Using PBE in VASP, we look for the share of S replaced by Se that brings the lattice parameter a of MoTeS (single layer) to 3.4170 Å, with a tolerance of 0.0040 Å. The available settings are limited to 0, 25, 50, 75 and 100 %.

At 100 %, the first calculation yields 3.4364 Å. The first run already used a setting at one end of the range, and its result came out too high. That leaves only the settings on one side, so the next run uses 50 %, which gives 3.3997 Å. The last two runs, joined by a straight line, put the target at roughly 74 %. At 75 %, the closest setting to that, the result is 3.4177 Å. That is within the tolerance, so the search ends here.